The question is at which biaxial strain in the (0001) plane the volume per atom of TiMnO3 (R3c) reaches 10.45 Å³, within 0.02 Å³. Calculations with r2SCAN in VASP are used to answer it. Runs can be carried out at -2.4, -1.6, -0.8 and 0 %, and at no other setting.

A first run at 0 % gives 10.68 Å³. The value so far is too high. It is known that stretching a crystal usually gives it more volume. The next run therefore uses -0.8 %, which gives 10.59 Å³. Fitting a straight line through the last two runs suggests about -2.04 %. At -2.4 %, the nearest available setting, the value is 10.41 Å³. With the target between the values at -2.4 % and -0.8 %, the search moves to -1.6 %. This run gives 10.50 Å³. The neighbouring settings -2.4 % and -1.6 % bracket the target of 10.45 Å³. Neither result lies within the tolerance. The closer of the two is -2.4 %, with 10.41 Å³. A straight line between the two results reaches the target at about -2.04 %.